# The volume per atom of Mn3AlC (Pm-3m) as a function of pressure

For Mn3AlC (Pm-3m), we need the pressure at which its volume per atom comes to 10.721 Å³ within 0.020 Å³. We find it with PBE runs in VASP. We can run at 0, 2.5, 5 and 10 GPa only.

The first run, at 0 GPa, gives 10.973 Å³. Next comes 2.5 GPa, chosen because pressure lowers the volume per atom and the value so far is too high. This run gives 10.850 Å³.

A straight line through the last two runs reaches the target at about 5.1 GPa. The nearest available setting is 5 GPa, which gives 10.733 Å³. Since this falls within the tolerance, no further run is needed.